# Strain along [110] under uniaxial stress as a control on the mean nearest-neighbour distance of FeNi3 (Cu3Au type)

We sought the strain along [110] under uniaxial stress at which the mean nearest-neighbour distance of FeNi3 (Cu3Au type) reached 2.42 Å to within 0.01 Å, using PBEsol calculations in the unnamed plane-wave code. Runs were possible only at -3, -2, -1 and 0 %.

At 0 %, the first result was 2.47 Å. The result so far was too high. It is known that stretching a crystal usually moves its atoms apart, so −1 % was chosen next and gave 2.44 Å. A linear estimate from the last two runs put the target near −1.7 %, so we ran at −2 %, the closest setting available. It gave 2.42 Å. This met the target of 2.42 Å within the tolerance after three runs in total.